Task: among 9 crystals that contain oxygen, find one with a maximum zone-centre phonon frequency without LO shift of 649 cm⁻¹, within 10 cm⁻¹. The maximum zone-centre phonon frequency without LO shift is calculated one candidate at a time with MACE-MPA-0 in MACE 0.3.16. Known in advance, the mean atomic mass of each candidate is listed below:

```
candidate          structure  mean atomic mass (u)
NaLuTi2O6               Amm2                  39.0
HfTi2VO8                Imm2                  37.8
Ba2TiPbO6             P4/mmm                  62.6
KNbO3       cubic perovskite                  36.0
GeSn5O6                   Cm                  63.5
Lu4HfSe4O4              C2/m                  96.8
LiHf2SbO6              I-42m                  58.2
Na2CdSiO4             C222_1                  31.3
Sn4C3O                  R-3m                  65.9
```

Earlier results for crystals that contain oxygen show that a higher mean atomic mass mostly goes with a lower maximum zone-centre phonon frequency without LO shift. This guides the choice. Starting with Na2CdSiO4 gives 877 cm⁻¹. Too high. A crystal with a higher mean atomic mass comes next: LiHf2SbO6, at 58.2 u. It gives 802 cm⁻¹. The last result is above the target, so the search moves to a higher mean atomic mass. Sn4C3O, with 65.9 u, gives 363 cm⁻¹. Linear estimate from the last two results: a mean atomic mass near 60.9 u. Of the remaining candidates, Ba2TiPbO6, at 62.6 u, comes nearest. Result: 643 cm⁻¹. Done in four runs: this crystal is the one that was looked for.